**Selection from crystals of space group P4/mmm that contain oxygen by Young's modulus**

For 10 crystals of space group P4/mmm that contain oxygen, the aim was to find one with a Young's modulus of 171.3 GPa, within 5.0 GPa. The Young's modulus was obtained one candidate at a time, with SevenNet-l3i5 in SevenNet. For each candidate the formation energy was known beforehand from earlier calculations, as shown in the following table.

```
candidate	formation energy (eV/atom)
Sr2Ti2O5	-2.91
Nb3SnPb2O9	-1.89
BaSrTa2O6	-2.87
Mg3ZnO4	-2.35
KLaZr2O6	-3.13
NaInO	-0.89
Sr6GaBiO2	-1.44
CsZr2BiO6	-2.40
ZnCdSn2O4	-0.90
Sr2ScNbO6	-3.02
```

Earlier results for crystals of space group P4/mmm that contain oxygen show that those with a higher formation energy mostly have a lower Young's modulus, and this was used to guide the choice of candidates.

A value of 183.7 GPa was obtained for BaSrTa2O6, the first candidate. Too high a result was obtained, and the next candidate, CsZr2BiO6, was picked for its higher formation energy of -2.40 eV/atom. Its result is 172.4 GPa. The target of 171.3 GPa is met within the tolerance, so this crystal is the one that was sought.